Among 12 crystals that contain aluminium, a crystal with a mean nearest-neighbour distance of 2.538 Å, within 0.020 Å, is sought. Candidates are calculated one after another with LAK, using VASP.

Values of mean atomic mass, already available for each candidate, are as follows.

```
candidate   structure  mean atomic mass (u)
Al2BP3          I-4m2                    26
Cs2Al2SO3        R-3m                    50
Al5As2P3        I-4m2                    38
CsAlO2          Fd-3m                    48
Al3InSbAs3       Ima2                    68
Al3RhIr2        P-3m1                    95
Ti6AlTlN2       Fm-3m                    55
ScAlIn2N4          Cm                    45
Al2AsP          P-4m2                    40
Al3WN2           Imm2                    49
AlInSbAs          R3m                    85
Al2GaAs3        I-4m2                    58
```

Earlier results for crystals that contain aluminium show that those with a higher mean atomic mass mostly have a larger mean nearest-neighbour distance. This guides the choice of candidates.

The search starts with Ti6AlTlN2, for which the calculation gives 2.272 Å. As the value is too low, a candidate with a higher mean atomic mass is selected, namely AlInSbAs, with 85 u. Its result is 2.590 Å. Because the result lies above the target, the choice falls on a crystal with a lower mean atomic mass, namely Al3InSbAs3 (68 u). The calculated value is 2.546 Å. This crystal is therefore the one sought, and the search ends here.